The runs below search for the pressure that gives Zr2TiO6 (Immm) a change in volume per atom of -3.29 %, allowing 0.10 % either way. They were done with LDA in VASP. The settings covered by the runs are 2.5, 5, 7.5 and 10 GPa. No other settings can be checked with this data.

The search starts at 7.5 GPa, where the result is -2.57 %. Since the value is too high and the direction is not yet known, a second run is made at 2.5 GPa. The result is -0.90 %. A straight line through the last two runs reaches the target at about 9.7 GPa. The nearest available setting is 10 GPa, which gives -3.35 %. This is within the tolerance, and the search ends after three runs.

Below, the runs described in this section are gathered in one table, kept in the order in which they were made.

```
pressure (GPa),change in volume (%)
7.5,-2.57
2.5,-0.90
10,-3.35
```